The question here is at which pressure the lattice parameter c of In2Cu (CdI2 type) reaches 6.2377 Å, within 0.0007 Å. We answer it with PET-MAD-S 1.6 calculations in UPET. You can choose from 0, 1, 2 and 4 GPa. Other settings cannot be run.

We start at 4 GPa and get 6.2226 Å. We know that pressure usually shortens the lattice parameters. With the current value too low, the workflow steps to 1 GPa and obtains 6.2329 Å. From the last two runs, a linear estimate lands at about -0.4 GPa. The closest setting we have is 0 GPa. There the value is 6.2373 Å. The result falls within the tolerance, which completes the search.